At which biaxial strain in the (001) plane does the volume per atom of Ca2SiO4 (Pnma) come to 13.83 Å³, give or take 0.04 Å³? We answer this with rigid-ion Morse runs in LAMMPS 22 Jul 2025. The available settings are limited to -4.5, -3, -1.5 and 0 %, and the answer must be sought among these.

We started at -3 % and got 13.35 Å³. -1.5 % is the next setting to try, since the current value is too low and stretching a crystal usually gives it more volume. It comes out at 13.60 Å³.

A straight line through the last two runs hits the target at about -0.1 %. The nearest available setting is 0 %, which gives 13.85 Å³. That is within the tolerance, so the search stops here after three runs.